Calculations with PBE in VASP locate the biaxial strain in the (001) plane that brings the minimum direct gap of Mg2SiO4 (spinel) to 5.046 eV, within 0.010 eV. Structural relaxation preceded the calculations and was done with PBEsol. Values exist only at -3, -2, -1 and 0 %, with no intermediate settings.

At 0 % the result is 4.943 eV.

Since the result at the extreme setting was already too low, the search continues on the one remaining side with -1 %, which gives 5.050 eV.

The result matches the target of 5.046 eV within the tolerance, so the search ends after two runs.

Interpolation between the runs places the exact value of 5.046 eV at about -0.96 %.